We search 15 crystals that contain silicon for a shear modulus of 88.80 GPa, within 4.00 GPa, calculating one candidate at a time with SevenNet-0 in SevenNet 0.13.0.

The table below collects the volume per atom of each candidate, as earlier calculations give it.

\begin{tabular}{lrr}
\hline
candidate & structure & volume per atom (Å³) \\
\hline
Ti2SiGeO8 & C2/m & 9.780 \\
Ti2Pd2SiGe & Pmn2\_1 & 15.405 \\
PtRuRe2Si2 & Pmn2\_1 & 14.129 \\
SiGe2SnO8 & P-1 & 9.958 \\
HfWSiGeO8 & Imm2 & 10.612 \\
Pd2SiGe & P2\_1/m & 15.755 \\
W2MoSi3Ge3 & Cm & 14.545 \\
LiCuSi & P-62m & 13.837 \\
Co5Ni3Si3Ge5 & Pm & 12.727 \\
TiMo2Si2C5 & R3m & 11.848 \\
Rh2SiGe & P2\_1/c & 14.770 \\
Mg2SiSnN4 & P2\_1 & 12.494 \\
Si5Ge3PbC3 & Cm & 16.198 \\
SiGeSnPb & P-4m2 & 30.652 \\
Be2SiGeAs2P2 & P1 & 18.407 \\
\hline
\end{tabular}

Here the volume per atom helps us. For crystals that contain silicon, earlier results show that a larger volume per atom mostly means a lower shear modulus, so we pick candidates accordingly.

We begin with Ti2SiGeO8 and get 120.41 GPa. That is too high, so we pick a crystal with a larger volume per atom: PtRuRe2Si2, at 14.129 Å³, which gives 14.73 GPa. We take a linear estimate through the last two results: a volume per atom of about 11.081 Å³. The best match left is HfWSiGeO8, at 10.612 Å³, which gives 86.62 GPa. So this is the crystal we are looking for, and we stop after three runs.